The question is which pressure gives CsGaSeO (Pmm2) a volume per atom of 24.429 Å³, within 0.040 Å³. It is answered by calculations with LDA, carried out in CP2K 2026.2. Calculations are available only at the following settings: 0, 0.5, 1 and 1.5 GPa.

The search begins at 1.5 GPa, which gives 23.707 Å³. Because pressure lowers the volume per atom, a value that is too low points the search towards 0.5 GPa, where the result is 24.182 Å³.

A linear estimate from the last two runs puts the target at about −0.02 GPa. The closest setting available is 0 GPa, and it gives 24.445 Å³. The result agrees with the target of 24.429 Å³ within the tolerance, so the search stops here.